### Matching a set work function within films with (100) faces

The aim is to find, among 13 films with (100) faces, one with a work function of 4.071 eV, within 0.070 eV. Candidates are calculated one by one with PBEsol in GPAW.

Earlier calculations give the mean nearest-neighbour distance of each candidate:

\begin{tabular}{lrrr}
\hline
candidate & crystal structure & film & mean nearest-neighbour distance (Å) \\
\hline
ZrAg(100) & P4/nmm & 8.6 Å & 2.858 \\
In3SbAs2(100) & – & 8 Å, As at the surface & 2.927 \\
Mn2Ga5(100) & P4/mbm & 8.7 Å & 2.548 \\
NiPdGe2(100) & Pmn2\_1 & 3.5 Å & 2.441 \\
CsMnP(100) & P4/nmm & 9.5 Å & 2.616 \\
RuB2(100) & Pmmn & 4.3 Å & 1.861 \\
Si3GeC2(100) & I-4m2 & 8.2 Å & 1.957 \\
BaMg2Ge2(100) & I4/mmm & 9.2 Å & 2.796 \\
Al2Cu(100) & C2/m & 11.9 Å & 2.552 \\
Si5Ge4C(100) & Imm2 & 7.5 Å & 2.186 \\
HfVSi(100) & P4/nmm & 9.1 Å & 2.557 \\
TaMoSi2Ge2(100) & C2/m & 4.1 Å & 2.536 \\
TaW(100) & Cmmm & 12.8 Å & 2.704 \\
\hline
\end{tabular}

For films with (100) faces, previous results link a larger mean nearest-neighbour distance to a smaller work function in most cases, which informs the next choice.

The search starts with NiPdGe2(100), which gives 4.866 eV. The value is above the target, so TaW(100) comes next. Its mean nearest-neighbour distance, 2.704 Å, is larger, and its result is 4.084 eV. With 4.084 eV, TaW(100) meets the target after two runs.